The search covers 16 crystals that contain nitrogen. The goal is an estimated Vickers hardness of 27.46 GPa, within 0.60 GPa. One by one, candidates get a PET-MAD-S 1.6 calculation in UPET.

The bulk modulus of every candidate is already known from earlier calculations. Here they are.

```
candidate	bulk modulus (GPa)
Al2GaInN4 (Pm)	185
In3AsPN (P3m1)	75
AlGa5As3PN2 (Pm)	90
Al2GaAsN2 (I-4m2)	139
AlGa5As3N3 (Pm)	106
In6AsN5 (Cm)	115
Al2GaIn2N5 (Cm)	176
Ge2SnN4 (R3m)	212
AlGa4As4N (R3m)	78
GaIn6As5N2 (R3m)	69
SiGe5N8 (R-3m)	244
Al4Ga2AsN5 (Cm)	167
Al3GaIn2N6 (P3m1)	179
Al2Ga2P3N (Pm)	99
Al4GaInN6 (Pm)	192
Si2Ge3SnN8 (P1)	216
```

Earlier results give a useful hint, at least for crystals that contain nitrogen. The bulk moduli and estimated Vickers hardnesses mostly move together. So a candidate with a higher bulk modulus likely has a higher estimated Vickers hardness.

First up is In3AsPN, with an estimated Vickers hardness of 4.65 GPa. To bring the value up, we need a higher bulk modulus. SiGe5N8 has 244 GPa and gives 27.40 GPa. That matches the target of 27.46 GPa. The search ends here, after two runs.